We want the pressure at which LaInSb (I4_1md) has a lattice parameter c of 19.810 Å, give or take 0.020 Å. The runs below use PBE in the unnamed code. The choice is limited to 0, 0.5, 1, 1.5 and 2 GPa, so any answer has to be one of those.

Starting at 2 GPa, the run gives 19.691 Å. The value so far is too low. Since pressure usually shortens the lattice parameters, the next setting to try is 1.5 GPa, and that gives 19.773 Å.

Moving on in the same direction, to 1 GPa, gives 19.861 Å. So the search finishes without a setting that works. The target 19.810 Å lies between the values for the adjacent settings 1 GPa and 1.5 GPa, and neither is within tolerance. 1.5 GPa is the nearer of the two at 19.773 Å. Drawing a straight line between them gives an estimate of about 1.29 GPa.

All of the runs discussed so far, in the sequence they were performed:

```
pressure (GPa)	c (Å)
2	19.691
1.5	19.773
1	19.861
```